# Using the strain along a shortest lattice vector under uniaxial stress to reach a target mean nearest-neighbour distance for Sn2SeS3 (single layer)

Suppose we need the mean nearest-neighbour distance of Sn2SeS3 (single layer) to be 2.5758 Å, to within 0.0020 Å. At which strain along a shortest lattice vector under uniaxial stress does that happen? Calculations with r2SCAN in VASP can tell us. Before you choose, check which settings are available. The calculations exist only for 0, +1.5, +3 and +6 %.

Starting at 0 %, the result is 2.5913 Å. The first run already used a setting at the end of the range, and its value came out too high. That leaves only the settings on one side of it, so the next run uses +3 %. It gives 2.5744 Å. That is within the tolerance of the target, so the search is finished.